This search goes through 13 crystals of three elements until one reaches an elastic constant C12 of 53.77 GPa within 6.00 GPa. Calculations use SevenNet-0 in SevenNet 0.13.0, one candidate at a time. Previous calculations provide the volume per atom of every candidate, as listed below.

\begin{tabular}{lrr}
\hline
candidate & structure & volume per atom (Å³) \\
\hline
Sc3InO6 & R3 & 12.296 \\
Cd2SeS & R-3m & 22.280 \\
MnAl2Ir & P4/mmm & 13.468 \\
MgNiCu & P3m1 & 13.707 \\
Al4Ni3Ag & R-3m & 13.876 \\
Sr4Te3Se & Pm-3m & 36.363 \\
Ni4Si3Ge & R3 & 11.809 \\
Na2SeO & P31m & 20.293 \\
AlCo4Si & P-6m2 & 11.037 \\
TiCu2Ir & F-43m & 13.562 \\
NbWC & P4/nmm & 13.065 \\
ScCuSe2 & R-3m & 25.649 \\
NaCaO2 & P4/mmm & 13.969 \\
\hline
\end{tabular}

For crystals of three elements, earlier results link a larger volume per atom to a lower elastic constant C12 in most cases. This trend guides which candidate is tried next. The first candidate is Sc3InO6, with an elastic constant C12 of 141.18 GPa. Too high. The next candidate, Na2SeO, has a larger volume per atom of 20.293 Å³ and gives 20.35 GPa. The result is below the target. We move to a smaller volume per atom and try Al4Ni3Ag (13.876 Å³), which gives 102.97 GPa. Above the target, so the search turns to a larger volume per atom. NaCaO2, at 13.969 Å³, yields 56.50 GPa. The search therefore ends here, with this crystal as the one sought.